Which biaxial strain in the (001) plane brings the volume per atom of Si3Ge4Sn2C (Imm2) to 21.65 Å³, within 0.04 Å³? Calculations with r2SCAN in VASP can answer this. Calculations can only be run at the following settings: -1, 0, +1 and +2 %.

At 0 %, the calculation gives 21.38 Å³. Because stretching a crystal usually gives it more volume, and the current value is too low, the appropriate next step is +2 %. The run there gives 21.89 Å³.

Drawing a straight line through the two most recent points puts the target near +1.1 %, so the next run is at +1 %, the closest setting available, and it yields 21.64 Å³. That is close enough to the target of 21.65 Å³, and the search concludes after three runs.